We search 12 crystals of two elements for one whose volume per atom equals 6.3 Å³ within 0.8 Å³. Each candidate requires a calculation with N12, carried out in VASP.

The candidates and their known mean atomic mass are as follows.

| candidate | mean atomic mass (u) |
|---|---|
| PbO2 (rutile) | 79.73 |
| SrS2 (Immm) | 50.58 |
| Na2O (rutile) | 20.66 |
| Cu3Pd (I4/mmm) | 74.26 |
| GaN (rock salt) | 41.87 |
| InAs (zinc blende) | 94.87 |
| TiPd7 (I4/mmm) | 99.10 |
| AlN (rock salt) | 20.49 |
| BeO (rock salt) | 12.51 |
| SrO (P6_3/mmc) | 51.81 |
| InSb (Pmna) | 118.29 |
| PtSb2 (Pa-3) | 146.20 |

In earlier results for crystals of two elements, the mean atomic mass and the volume per atom mostly rise together: a higher mean atomic mass goes with a larger volume per atom. This is used to select the next candidate. For InSb, taken first, the result is 26.9 Å³. The value is above the target, which points to a lower mean atomic mass. Accordingly, BeO (mean atomic mass 12.51 u) is calculated and gives 5.8 Å³. This agrees with the target of 6.3 Å³ within the tolerance, which identifies the crystal sought after two runs.